We want to find, among 15 point defects in crystals that contain indium, one with a defect formation energy of 8.754 eV give or take 0.400 eV. Each candidate is calculated in turn using VASP with PBE.

For reference, the candidates and their outward shifts of the neighbours from earlier calculations are:

```
candidate	crystal structure	defect	mean outward shift of neighbours (Å)
MnInNi2	Heusler	Ni-on-Mn antisite, cell of 32 atoms	0.0
YSc2InN4	I-4m2	Sc vacancy (site 2 of 2), cell of 31 atoms	0.2
ZnIn4CdO8	F-43m	O vacancy (next to 3 In and 1 Zn), cell of 27 atoms	0.1
AlIn2As3	I-4m2	Al-on-In antisite, cell of 30 atoms	-0.1
Al3Ga2InN6	P3m1	Al vacancy (site 2 of 3), cell of 35 atoms	0.4
InAlN2	P3m1	In vacancy (site 1 of 3), cell of 35 atoms	0.1
Mg5In	P-62m	Mg vacancy (next to 3 In and 9 Mg), cell of 35 atoms	0.0
AlGa4InN6	P3m1	N vacancy (site 5 of 6), cell of 35 atoms	0.0
MnIn2FeO6	P-6m2	O vacancy (next to 3 Mn), cell of 29 atoms	0.1
In8As7P	R3	P-on-As antisite (site 2 of 3), cell of 32 atoms	-0.1
GaInO3	R3c	Ga vacancy, cell of 39 atoms	0.2
InBSbP	R3m	P vacancy, cell of 27 atoms	0.1
AlInO3	Cm	In-on-Al antisite (4-fold site), cell of 30 atoms	0.2
Ga5InN6	Pm	In-on-Ga antisite (site 3 of 5), cell of 24 atoms	0.1
Ga4In3As7	R3m	Ga-on-In antisite (site 2 of 3), cell of 42 atoms	-0.1
```

The search draws on a trend seen in earlier results for point defects in crystals that contain indium: a larger outward shift of the neighbours mostly comes with a higher defect formation energy. First up is the N vacancy in AlGa4InN6. The calculation gives a defect formation energy of 4.761 eV. That is too low, so we move to a crystal with a larger outward shift of the neighbours: the Sc vacancy in YSc2InN4, at 0.2 Å. It gives 8.606 eV. This is the crystal we were looking for, and the search ends here.